**SrCaZr2O6 (P4/mmm): pressure for a specified band gap**

Goal: a band gap of 3.332 eV for SrCaZr2O6 (P4/mmm), within 0.008 eV, set by pressure. All runs are PBEsol calculations in VASP 6.6.1. The answer must come from runs at 0, 5, 10, 15 and 20 GPa, since these are the only settings that can be computed.

Starting at 0 GPa gives 3.281 eV. The opening run at the end of the available range fell short of the target. With one side excluded, 10 GPa is tried next. It gives 3.379 eV. The last two runs, joined by a straight line, meet the target at roughly 5.2 GPa. The next run is at 5 GPa: 3.334 eV. With this result inside the tolerance, the search ends. It took three runs.